Among 11 crystals of space group C2/m that contain molybdenum, I look for one whose maximum zone-centre phonon frequency without LO shift is 264.87 cm⁻¹ within 20.00 cm⁻¹. Each candidate gets its own MACE-MPA-0 calculation in MACE 0.3.16.

For each candidate, the volume per atom from earlier calculations is:

| candidate | volume per atom (Å³) |
|---|---|
| Ta4NbMo | 17.70 |
| Nb2Mo3 | 16.58 |
| Nb2Mo4N3 | 12.72 |
| Zr2NbMoC4 | 11.89 |
| ZrTi2MoC4 | 10.96 |
| ZrTi2MoSi4 | 15.95 |
| W3MoSi8 | 13.52 |
| ZrMo2N3 | 11.22 |
| WMoN2 | 9.94 |
| TaMo7 | 16.00 |
| WMoSi4 | 13.53 |

For crystals of space group C2/m that contain molybdenum, earlier results link a larger volume per atom to a lower value of maximum zone-centre phonon frequency without LO shift in most cases. I pick candidates with this in mind.

First I calculate Nb2Mo3 and get 241.80 cm⁻¹. Since this falls short, the next candidate should have a smaller volume per atom. I choose TaMo7, at 16.00 Å³, and get 243.76 cm⁻¹. Too low, so I move to a smaller volume per atom and pick ZrTi2MoSi4 (15.95 Å³). The result is 391.29 cm⁻¹. No untried candidate has a volume per atom in the window from 15.95 Å³ to 16.00 Å³, which is where the results and the search rule point. I therefore end the search after three runs. The nearest value came from TaMo7: 243.76 cm⁻¹.